### Locating a target ionisation energy within films with (110) faces

The question is which of 10 films with (110) faces has an ionisation energy equal to 7.674 eV to within 0.090 eV. Candidates are calculated one after another with HSE06@PBE, using GPAW. Structures used in these calculations had been relaxed with r2SCAN. Table: band gap of each candidate, taken from earlier calculations.

```json
[
  {"candidate": "ZnTe(110)", "crystal structure": "zinc blende", "film": "17.5 Å", "band gap (eV)": 2.3},
  {"candidate": "LiGaSe2(110)", "crystal structure": "I-42d", "film": "6.2 Å", "band gap (eV)": 3.3},
  {"candidate": "Cs2IBr(110)", "crystal structure": "P4/mmm", "film": "9.3 Å", "band gap (eV)": 4.5},
  {"candidate": "SrMgSe2(110)", "crystal structure": "P4/mmm", "film": "5.9 Å", "band gap (eV)": 2.3},
  {"candidate": "LiCl(110)", "crystal structure": "rock salt", "film": "19.7 Å", "band gap (eV)": 6.4},
  {"candidate": "AlGa2As3(110)", "crystal structure": "Cmc2_1", "film": "11.8 Å", "band gap (eV)": 2.0},
  {"candidate": "ZnO(110)", "crystal structure": "zinc blende", "film": "11.3 Å", "band gap (eV)": 2.7},
  {"candidate": "SrF2(110)", "crystal structure": "fluorite", "film": "16.3 Å", "band gap (eV)": 7.5},
  {"candidate": "Li2Se(110)", "crystal structure": "antifluorite", "film": "17.0 Å", "band gap (eV)": 3.9},
  {"candidate": "Si3Ge(110)", "crystal structure": "Cmcm", "film": "12.7 Å, H-capped", "band gap (eV)": 1.5}
]
```

For films with (110) faces, earlier results indicate that band gap and ionisation energy mostly rise together: a larger band gap goes with a higher ionisation energy. This relation is used to select candidates. Candidate 1: SrMgSe2(110). Calculated ionisation energy: 5.343 eV. The value is too low. LiCl(110), with its larger band gap of 6.4 eV, is calculated next and yields 7.704 eV. This crystal is the one sought, and the search ends.